Searching crystals that contain scandium for a given volume per atom

We search 16 crystals that contain scandium for a volume per atom of 19.2 Å³, within 0.5 Å³. The calculations use PET-OMat-S in UPET 0.3.1. One candidate is done at a time. The mean atomic mass of each candidate is already known:

```
candidate	mean atomic mass (u)
ScWC2 (P6_3/mmc)	63
LuScGa6N8 (C2/m)	47
Ca2ScNbO6 (P4/mmm)	31
Y3ScRh4 (Im-3m)	90
Li2ScTaRh4 (R-3m)	81
Y2Sc3InAs6 (Cm)	73
Sc3InN4 (Pm-3m)	38
Sc2GaBN4 (P3m1)	28
ScGa2Mo (Pmm2)	70
Y3Sc2BN6 (P2/m)	38
ScTaFe3Pt3 (P-4m2)	122
Y2Sc3InN6 (C2/m)	43
ScRuBi2O6 (R3)	66
Sc2PBr2Cl (Pmmm)	53
Sc2CdS4 (spinel)	47
Sc3FeC4 (Immm)	30
```

Earlier results for crystals that contain scandium show a trend. Those with a higher mean atomic mass mostly have a larger volume per atom. This guides the choice.

LuScGa6N8 is calculated first. It gives 10.6 Å³. The value falls short. The choice moves to a higher mean atomic mass: Y3ScRh4, at 90 u. It gives 19.4 Å³. The tolerance is met, so this is the crystal we wanted.